Suppose we need the minimum direct gap of HfS2 (CdI2 type) to be 1.621 eV, to within 0.008 eV. At which strain along [1-100] under uniaxial stress does that happen? Calculations with rev-vdW-DF2 in Quantum ESPRESSO 7.5 can tell us. For this question, the allowed settings are 0, +1, +2 and +3 %. A run at any other setting is not possible.

Our first try is at 0 %, and it gives 1.795 eV. The first run already used a setting at the end of the range, and its value came out too high. That leaves only the settings on one side of it, so the next run uses +1 %. It gives 1.781 eV.

That moved toward the target but fell short. The next run is at +3 %, further along, and gives 1.625 eV. That is within the tolerance of the target, so the search is finished.